This part concerns Zr2Hf3N5 (C2/m). Using SevenNet-l3i5 calculations in SevenNet 0.13.0, I search for the biaxial strain in the (001) plane at which its density is 10.796 g/cm³, give or take 0.030 g/cm³. I have set up calculations at 0, +1.5, +3 and +4.5 % only. Settings between these values are not possible.

I started at 0 %, which gives 11.001 g/cm³. The value so far was too high. Since stretching a crystal usually lowers its density, I moved to +3 %, on the side this points to, and obtained 10.621 g/cm³. Drawing a straight line through the last two results, I estimate the target at roughly +1.6 %. I ran the closest available setting, +1.5 %, and got 10.811 g/cm³. This is within the tolerance, so I stopped the search after three runs.

Below is the full list of my runs up to this point, given in the order I ran them.

```
strain (%)	density (g/cm³)
0	11.001
3	10.621
1.5	10.811
```